## Finding the biaxial strain in the (010) plane that gives V2Zn2O7 (C2/m) a chosen density

The question is at which biaxial strain in the (010) plane the density of V2Zn2O7 (C2/m) reaches 4.235 g/cm³, within 0.005 g/cm³. We answer it with PBEsol calculations in Quantum ESPRESSO 7.5. No settings other than 0, +1, +2 and +3 % can be used for a run.

We start at 0 % and obtain 4.336 g/cm³.

Known from physics: stretching a crystal usually lowers its density. With the current value too high, the search moves to +1 % and obtains 4.304 g/cm³.

Drawing a straight line through the last two results, we expect the target near +3.2 %. The closest setting we can use is +3 %. It gives 4.237 g/cm³.

Since this value is within the tolerance, we stop here, after three runs.